# Selection of a candidate from crystals of the Cu3Au type that contain copper on the basis of linear thermal expansion coefficient at 300 K

We sought, among 14 crystals of the Cu3Au type that contain copper, a crystal with a linear thermal expansion coefficient at 300 K of 18.28 ×10⁻⁶/K, within 0.50 ×10⁻⁶/K. The linear thermal expansion coefficient at 300 K was calculated for one candidate at a time with PET-OMAD-S in UPET.

The shear modulus of each candidate, as known from earlier calculations, is listed in the table below.

| candidate | shear modulus (GPa) |
|---|---|
| InCu3 | 39.24 |
| CuRh3 | 102.80 |
| CuIr3 | 117.91 |
| Cu3Pd | 55.69 |
| Cu3Rh | 56.68 |
| LiCu3 | 41.52 |
| Cu3Sn | 34.53 |
| CuPd3 | 48.31 |
| Cu3Pt | 59.75 |
| CuMo3 | 59.27 |
| Cu3Ir | 64.68 |
| Cu3Au | 48.43 |
| AlCu3 | 51.25 |
| CuAu3 | 34.57 |

Among crystals of the Cu3Au type that contain copper, a higher shear modulus has in earlier results mostly gone with a smaller linear thermal expansion coefficient at 300 K. The selection of candidates was guided accordingly.

The calculation for CuRh3, the first candidate, gives 9.62 ×10⁻⁶/K. The value lies below the target. The next candidate, CuMo3, has a lower shear modulus of 59.27 GPa and yields 8.55 ×10⁻⁶/K. For CuMo3, the value departs from the target instead of approaching it. The shear modulus alone therefore does not account for the trend. Being below the target, this result points to a lower shear modulus. Cu3Sn, with 34.53 GPa, was therefore calculated next and gives 24.11 ×10⁻⁶/K. A linear estimate from the two most recent results places the target near a shear modulus of 43.80 GPa. The nearest remaining candidate is LiCu3, with 41.52 GPa, which yields 17.96 ×10⁻⁶/K. The search thus ends with this crystal, whose value agrees with the target of 18.28 ×10⁻⁶/K within the tolerance.